Calculations with MACE-MPA-0 in MACE were run to find the biaxial strain in the (100) plane that brought the volume per atom of RbLaSn2O6 (P4/mmm) to 13.835 Å³ within 0.020 Å³. No runs could be made outside the settings -0.75, 0, +0.75 and +1.5 %.

A first calculation at 0 % returned 13.991 Å³.

It was known that stretching a crystal usually gives it more volume. As the current value was too high, the search moved to −0.75 %, which gave 13.847 Å³. That value lay within the tolerance, and the search was closed.